At which biaxial strain in the (001) plane does the volume per atom of Pt2NCl (P4_2) come to 21.005 Å³, within a tolerance of 0.020 Å³? To answer this, a series of PBE calculations was run in CP2K 2026.2. Calculations are available only at 0, +0.5, +1 and +1.5 %, so the answer can be given only in terms of these settings.

The search begins at 0 %, where the calculation yields 20.867 Å³.

The present value is too low. Given that stretching a crystal usually gives it more volume, the appropriate step is towards +0.5 %, and the run at that setting returned 21.015 Å³.

This falls within the tolerance around the target of 21.005 Å³, so the search closes after two runs.

If one interpolates between the runs, exactly 21.005 Å³ is expected at about +0.466 %.